The aim is to find the biaxial strain in the (0001) plane at which the mean nearest-neighbour distance of TaN (WC type) reaches 2.2034 Å, within 0.0020 Å. Calculations with PBEsol in GPAW 26.7.0 answer this. The calculations are available only at the following settings: -4.5, -3, -1.5 and 0 %.

A first calculation is made at 0 %. It yields 2.2177 Å. It is known that stretching a crystal usually moves its atoms apart. With the current value too high, this fixes the side on which the next setting lies. The run at -1.5 % gave 2.2039 Å. The result meets the target of 2.2034 Å within the tolerance. No further run is needed, and the search ends after two runs.